The aim is to find the strain along [100] under uniaxial stress at which NiGe (Pnma) has a volume per atom of 13.077 Å³, to within 0.006 Å³. I use PBEsol in Quantum ESPRESSO 7.5. I can run calculations only at the following settings: -1.6, -0.8, 0, +0.8 and +1.6 %.

Starting at 0 %, I get 13.091 Å³. Result so far: too high. It is known that stretching a crystal usually gives it more volume, which points to -1.6 %. That run gives 13.035 Å³. The results at -1.6 % and 0 % bracket the target. I try -0.8 % in between and get 13.062 Å³. I stop here without a hit. The target, 13.077 Å³, falls between the results for the adjacent settings -0.8 % and 0 %, and neither result is close enough. I record 0 % as the closest, with 13.091 Å³, and a linear estimate of about -0.39 % for the point where 13.077 Å³ would be reached.